# A crystal with a chosen effective electron mass among crystals that contain gallium

Aim: find which of 9 crystals that contain gallium has an effective electron mass of 0.338 mₑ, within 0.010 mₑ. The effective electron mass is calculated with PW91 in SIESTA, one candidate at a time. Before these calculations, the structures had been relaxed with PBE. Earlier calculations give the band gap of each candidate. The table lists them.

| candidate | structure | band gap (eV) |
|---|---|---|
| AlGa2InO6 | R3 | 2.287 |
| AlGa3O6 | Cm | 2.358 |
| AlGa4As5 | Cm | 0.455 |
| ScGa3O6 | Cm | 2.431 |
| Al3GaInN5 | R3m | 1.321 |
| AlGaBP3 | C222_1 | 1.262 |
| Al5Ga2BN8 | P3m1 | 3.026 |
| LuGaO3 | I4/mcm | 3.564 |
| Ga5As2P3 | R3m | 0.947 |

Among crystals that contain gallium, a larger band gap mostly goes with a larger effective electron mass, according to earlier results. We use this to choose the next candidate.

Run 1 is for Al5Ga2BN8. It gives 0.317 mₑ.

The last result is too low, so the search moves to a larger band gap. LuGaO3 (3.564 eV) gives 0.335 mₑ.

It meets the target of 0.338 mₑ within the tolerance. The search stops after two runs.